Among 10 crystals of space group P3m1, I looked for one with a minimum direct gap of 1.921 eV to within 0.100 eV, running r2SCAN-L in VASP on one candidate after the other. The table lists the formation energy for each candidate, as obtained in earlier calculations.

| candidate | formation energy (eV/atom) |
|---|---|
| Zn3TeS2 | −0.743 |
| Cd3TeS2 | −0.657 |
| MgZrN2 | −1.480 |
| MgTiN2 | −1.388 |
| Zr2HfSiC4 | −0.295 |
| HfTi2SiC4 | −0.312 |
| Al2InAs3 | −0.492 |
| Al2GaAs3 | −0.543 |
| Al2BAs3 | −0.234 |
| MgHfN2 | −1.568 |

Earlier results for crystals of space group P3m1 show that those with a higher formation energy mostly have a smaller minimum direct gap. That guides the choice of the next candidate.

1. The first candidate is Zr2HfSiC4, with a minimum direct gap of 1.405 eV.
2. Since the value falls short, a candidate with a lower formation energy comes next. That is Al2GaAs3 (−0.543 eV/atom), which gives 1.410 eV.
3. Too low. The next candidate is Zn3TeS2, whose formation energy is lower at −0.743 eV/atom, and it gives 0.585 eV.
4. The value for Zn3TeS2 went away from the target despite its formation energy, so that property alone does not settle it. The search goes on from here. To bring the value up, the next candidate has a lower formation energy: MgTiN2 (−1.388 eV/atom). The result is 1.895 eV.

That is within the tolerance, so this crystal is the one being looked for.